At what biaxial strain in the (11-20) plane does the strain normal to the plane of MgZnO2 (P3m1) reach 1.1 %, within 0.2 %? We answer this with rigid-ion Morse calculations in LAMMPS 22 Jul 2025. Calculations can only be run at the following settings: -1.5, -0.75, +0.75 and +1.5 %.

At -1.5 % the result is 2.0 %. The value so far is too high. Since a crystal that is stretched in a plane usually gets thinner across it, the next run uses +0.75 %, which gives -0.9 %. Drawing a straight line through the last two results suggests about -0.80 %. The nearest setting we can use is -0.75 %, giving 1.0 %. That falls within the tolerance, which ends the search after three runs.